Question: at which pressure does the lattice parameter c of NbO2 (I4_1/amd) reach 8.8569 Å, within 0.0100 Å? Answered by calculations with PBE in VASP 6.6.1. Runs can be set up at 0, 3, 6 and 9 GPa. Intermediate settings are not possible.

Initial setting 9 GPa. Result: 8.6203 Å. Value too low at this point. Because pressure usually shortens the lattice parameters, the correction points toward 3 GPa. Run at 3 GPa: 8.7755 Å. The last two runs, joined by a straight line, put the target near -0.1 GPa. At 0 GPa, the nearest setting, the result is 8.8626 Å. The target was 8.8569 Å, and this result is within tolerance. Done.

All runs described above are listed below in the order they were made.

| pressure (GPa) | c (Å) |
|---|---|
| 9 | 8.6203 |
| 3 | 8.7755 |
| 0 | 8.8626 |